Our goal is a Debye temperature of 481.9 K, within 30.0 K, among 12 crystals that contain aluminium. We compute the Debye temperature of one candidate after another with PET-MAD-S 1.6 in UPET.

The next table collects the volume per atom for each candidate, as found in earlier calculations.

| candidate | structure | volume per atom (Å³) |
|---|---|---|
| Nb6AlPb | Pm-3 | 18.44 |
| Al2InBi2As | Cm | 30.60 |
| Y3Al2InN6 | Cm | 14.60 |
| Sc3AlN4 | Pmmm | 10.59 |
| Al4AsP3 | R3m | 21.10 |
| Ti3VAl2N2 | P3m1 | 12.72 |
| Al2Ga2Sb3As | R3m | 27.51 |
| ScAlN2 | P4/mmm | 9.96 |
| Al4SbAs2P | P3m1 | 23.86 |
| Al3GaSb4 | Pm | 29.39 |
| TiTaAl2 | P4/mmm | 16.32 |
| AlGa4N5 | R-3m | 9.14 |

For crystals that contain aluminium, earlier results link a larger volume per atom to a lower Debye temperature in most cases. We let this steer the search.

First we calculate AlGa4N5, which gives a Debye temperature of 760.3 K. We need a lower value, so we choose Nb6AlPb, with a larger volume per atom of 18.44 Å³. Its result is 331.5 K. Linear estimate: a volume per atom of about 15.18 Å³. Among the remaining crystals, Y3Al2InN6 (14.60 Å³) comes nearest, and its result is 467.6 K. With 467.6 K, Y3Al2InN6 lies within the tolerance, and we stop.